The question here is which of 16 crystals that contain germanium has a density of 8.17 g/cm³, within 0.30 g/cm³. The density is calculated one candidate at a time with LDA in SIESTA 5.4.2.

Before the search starts, the mean atomic mass of each candidate is known. The values are given below.

\begin{tabular}{lr}
\hline
candidate & mean atomic mass (u) \\
\hline
HfSiGe2O8 (Pmmm) & 39.99 \\
ScGe4Sn3 (Pm-3m) & 86.45 \\
Ga2Ge3Se6 (R3m) & 75.56 \\
TaGe (Cmmm) & 126.79 \\
Pt4SiGe (P4/mmm) & 146.84 \\
Mg8SiGe3 (Pm-3m) & 36.70 \\
Ge4TeSeS2 (C2/m) & 70.15 \\
Ge2SeS (P4/mmm) & 64.07 \\
Pd4SiGe (P4/mmm) & 87.73 \\
Cu2GeSe3 (Imm2) & 72.77 \\
HfVSiGe (Pmm2) & 82.54 \\
Mg2Ge3 (C2/m) & 53.30 \\
Si5Ge (P3m1) & 35.51 \\
Ge3Sn2Pb4C3 (P3m1) & 110.01 \\
Si3Ge2SnN8 (Pm) & 32.88 \\
MgAg2GeTe4 (I-4) & 102.88 \\
\hline
\end{tabular}

The choice of candidates was guided by a trend seen in earlier results for crystals that contain germanium: those with a higher mean atomic mass mostly have a higher density.

For the first candidate, MgAg2GeTe4, the calculated density is 5.64 g/cm³. This is too low, so the next candidate has a higher mean atomic mass: Pt4SiGe, with 146.84 u. It gives 15.49 g/cm³. A linear estimate points to a mean atomic mass of about 114.17 u. Among the remaining crystals, Ge3Sn2Pb4C3 is closest (110.01 u). For it, 8.06 g/cm³ is found. This is within the tolerance of the target, so this crystal is the one that was looked for.